### Finding a target density of states near the Fermi level among crystals that contain iridium

One candidate at a time, the density of states near the Fermi level of 10 crystals that contain iridium is calculated with PBE in GPAW until one comes to 0.185 states/eV per atom, within 0.020 states/eV per atom.

The table lists the mean nearest-neighbour distance of every candidate, taken from earlier calculations.

```
candidate           mean nearest-neighbour distance (Å)
PtIrW2 (Pmm2)                                    2.7532
Al2Ir (P4/mmm)                                   2.5662
Co2PdIrGe2 (P-6m2)                               2.5080
PtIrRu3Si5 (P4mm)                                2.5619
NiIrSiGe (P2_1/m)                                2.3770
NiIrSi2 (Pmn2_1)                                 2.3699
Ni2IrSi6 (I4/mmm)                                2.3795
NbCoNiIr (Pmmm)                                  2.6366
La2Ga3Ir2Sb3 (Cm)                                2.6608
AgIrW2 (Pmm2)                                    2.7788
```

Trend from earlier results, limited to crystals that contain iridium: larger mean nearest-neighbour distance, mostly higher density of states near the Fermi level. Candidates are picked accordingly. The first candidate is NbCoNiIr, with a calculated density of states near the Fermi level of 0.597 states/eV per atom. Too high. The next choice is NiIrSi2, whose mean nearest-neighbour distance is smaller at 2.3699 Å. It yields 0.180 states/eV per atom. It matches the target of 0.185 states/eV per atom. Search complete after two runs.